Adjustment of strain along [001] under uniaxial stress for a prescribed density of states near the Fermi level of LiZnFe2As2 (P4mm)

The strain along [001] under uniaxial stress at which the density of states near the Fermi level of LiZnFe2As2 (P4mm) comes to 0.49 states/eV per atom, within 0.01 states/eV per atom, is sought. Calculations were performed with SCAN in GPAW. The crystal structures had been relaxed with PBE before these calculations. No settings other than -1, 0, +1 and +2 % were considered in the calculations.

The value obtained in the first run, at +2 %, is 0.52 states/eV per atom. A value that was too high was obtained in the first run, which used one of the two extreme settings. The remaining candidates all lay on one side, and +1 % was taken next. The result was 0.49 states/eV per atom. This value lies within the tolerance, so the search was concluded after two runs.